## Finding a target minimum direct gap for ScAlGaInO6 (Cm) by varying the pressure

Here we search for the pressure that gives ScAlGaInO6 (Cm) a minimum direct gap of 3.015 eV, with a tolerance of 0.020 eV, by running PBE calculations in VASP 6.6.1. Runs are available at 0, 2.5, 5 and 7.5 GPa and at no other settings.

Starting at 0 GPa, the calculation returns 2.701 eV. The value from the first run, made at the end of the range, is too low. The remaining settings all lie on one side, so 5 GPa comes next. It yields 2.960 eV.

We moved in the right direction, just not far enough. At 7.5 GPa we get 3.066 eV. The search ends without a match. The settings 5 GPa and 7.5 GPa sit next to each other, and the target of 3.015 eV falls between their results, yet both miss the tolerance. Of the two, 7.5 GPa comes closest with 3.066 eV. If we draw a straight line between the two results, it meets the target at roughly 6.3 GPa.